The aim here is to find the biaxial strain in the (010) plane at which the volume per atom of ReMoTe2S2 (Imm2) reaches 21.08 Å³, within 0.03 Å³. This is done with calculations using PBEsol in VASP. Only a fixed set of settings is available for the runs, namely -1, 0, +1 and +2 %.

At +2 %, the first calculation gives 21.76 Å³. Because stretching a crystal usually gives it more volume, and the value at this point is too high, it makes sense to move to 0 %. This run gave 21.33 Å³. A straight line through the last two runs reaches the target at about -1.2 %. The nearest setting available is -1 %, which gives 21.10 Å³. With this value inside the tolerance, the search is finished.